Here is the search for a minimum direct gap of 3.975 eV, within 0.100 eV, among 8 crystals that contain germanium. Each candidate was calculated in turn with RPBE in GPAW 26.7.0. These calculations start from structures that had already been relaxed with PBEsol.

For guidance I had the mean atomic mass of all candidates already, as in this table.

```
candidate  structure  mean atomic mass (u)
GePbSeS       Pmn2_1                  97.7
In2GeSnO7         Cm                  48.5
ZrGeO4            Pc                  38.0
ZrSi2GeO8      I-4m2                  29.0
Si4GeC5         P3m1                  24.5
Si15Ge          P3m1                  30.9
Si3Ge3N8         P-6                  29.6
Li2GeO3       Cmc2_1                  22.4
```

The guide here was a trend from earlier results for crystals that contain germanium, in which a higher mean atomic mass mostly comes with a smaller minimum direct gap.

First up was Si15Ge, with a result of 0.994 eV. With the result too low, Li2GeO3 came next because of its lower mean atomic mass (22.4 u). It gave 4.037 eV. This one fits, and the search ended after two runs.